**Screening crystals of space group C2/m for a target mean nearest-neighbour distance**

Calculations with VASP 6.6.1 at the PBEsol level were carried out candidate by candidate to find which of 9 crystals of space group C2/m has a mean nearest-neighbour distance of 1.557 Å within 0.040 Å. Each candidate's mean atomic mass, known in advance, is listed below.

<table>
<tr><th>candidate</th><th>mean atomic mass (u)</th></tr>
<tr><td>HfTaN2</td><td>96.86</td></tr>
<tr><td>VAu4</td><td>167.76</td></tr>
<tr><td>Tl2PbSe3</td><td>142.15</td></tr>
<tr><td>Ta2NbMoC4</td><td>74.85</td></tr>
<tr><td>Cs4NiPdAs4</td><td>99.64</td></tr>
<tr><td>CdPbTe2</td><td>143.70</td></tr>
<tr><td>CrAgO2</td><td>47.97</td></tr>
<tr><td>Ni4SiGe</td><td>55.91</td></tr>
<tr><td>FeCuS2O8</td><td>25.96</td></tr>
</table>

Earlier results for crystals of space group C2/m show that those with a higher mean atomic mass mostly have a larger mean nearest-neighbour distance. This guides the choice among the candidates.

For the first candidate, HfTaN2, the calculation gives 2.227 Å.

As the result is too high, FeCuS2O8 was taken next because of its lower mean atomic mass, 25.96 u, and it gives 1.561 Å.

With 1.561 Å, FeCuS2O8 meets the target of 1.557 Å, after two runs.